Among 11 crystals of three elements, which one reaches a minimum direct gap of 3.4 eV within 0.1 eV? The minimum direct gap is calculated for a single candidate at a time, using PBE in Quantum ESPRESSO. Before these calculations, the structures were relaxed with a different method, PBEsol.

The mean atomic mass of each candidate is already known and is listed below.

```
candidate	mean atomic mass (u)
LiNbO3 (R-3c)	29.6
Zn2TeS (R3m)	72.6
RbLiS (P4/nmm)	41.5
BaZrO3 (cubic perovskite)	55.3
NbBiO4 (P-4m2)	61.0
MgCO3 (R-3c)	16.9
ZrTiO4 (I4_1/a)	33.8
Ta2ZnO6 (C2)	58.1
K2SiO3 (Cmc2_1)	25.7
Si3GeO8 (P321)	23.7
Bi2SO2 (I4/mmm)	96.4
```

Within crystals of three elements, earlier results show the mean atomic masses and minimum direct gaps mostly moving in opposite directions, with a higher mean atomic mass usually meaning a smaller minimum direct gap. This is what guides our choice. For the first candidate, Si3GeO8, the calculation gives 4.6 eV. That is too high, so next comes a crystal with a higher mean atomic mass: RbLiS, whose mean atomic mass is 41.5 u. It gives 3.1 eV. Drawing a straight line through the last two points, we expect the target at a mean atomic mass of roughly 37.9 u. ZrTiO4, with 33.8 u, is nearest among those left. Its result is 3.3 eV. Its value matches the target of 3.4 eV within the tolerance, so this is the crystal the search was meant to find.